This memo describes a search among 17 crystals that contain tin for one with a formation energy of -0.461 eV/atom, within 0.100 eV/atom. Candidates are calculated one by one with rSCAN in VASP.

For each candidate, the mean nearest-neighbour distance is already known from previous calculations and is listed below.

| candidate | mean nearest-neighbour distance (Å) |
|---|---|
| SnS2 (Fd-3m) | 2.57 |
| Sn3PbTe4 (Pm-3m) | 3.21 |
| SnO2 (I4_1/amd) | 2.05 |
| Ni2AuSn (Heusler) | 2.65 |
| Sr2HfSnO6 (I4/m) | 2.17 |
| Ba2TiSnO6 (P4mm) | 2.14 |
| Cu2HgSnSe4 (I-42m) | 2.47 |
| SrSnO3 (I4/mcm) | 2.16 |
| Si3Ge5Sn2 (I-4m2) | 2.47 |
| AuSn3 (Cu3Au type) | 3.26 |
| Cs2SnBr6 (Fm-3m) | 2.90 |
| La2SnPbO6 (R-3) | 2.18 |
| TaSn2B (P3m1) | 2.43 |
| Ti4PdPt3Si3Sn (R3m) | 2.54 |
| ThSn3 (Cu3Au type) | 3.35 |
| CsSnBr3 (cubic perovskite) | 3.16 |
| In3Ag2Sn (C2/m) | 3.02 |

Previous results for crystals that contain tin suggest that a larger mean nearest-neighbour distance is mostly accompanied by a higher formation energy. The next candidate is chosen on this basis.

For Ti4PdPt3Si3Sn, the first candidate, the calculated formation energy is -0.903 eV/atom. To raise the result, the next crystal has a larger mean nearest-neighbour distance: Ni2AuSn, at 2.65 Å. Its calculation gives -0.088 eV/atom. Using a linear estimate from the last two results, the target corresponds to a mean nearest-neighbour distance of about 2.60 Å. SnS2 is closest with 2.57 Å, and its calculation yields -0.492 eV/atom. The search is therefore complete, with this crystal as the result after three runs.